**Finding the biaxial strain in its plane that gives ZrSnTe2Se2 (single layer) a target work function**

This workflow looks for the biaxial strain in its plane that brings the work function of ZrSnTe2Se2 (single layer) to 5.80 eV, with a tolerance of 0.01 eV. The calculations use PBEsol in PySCF 2.15.1. The calculations start from structures that were relaxed earlier with PBE. The set of settings for which runs can be carried out is fixed to -1.2, 0, +1.2 and +2.4 %.

A first run is made at 0 %. It gives 5.62 eV.

This is below the target, and a single run does not show which way to move, so a second run is made at +1.2 %. It gives 5.72 eV.

A linear estimate from the last two results places the target near +2.2 %. The next run is therefore at +2.4 %, the closest setting available, and it gives 5.80 eV.

This value matches 5.80 eV within the tolerance, which ends the search.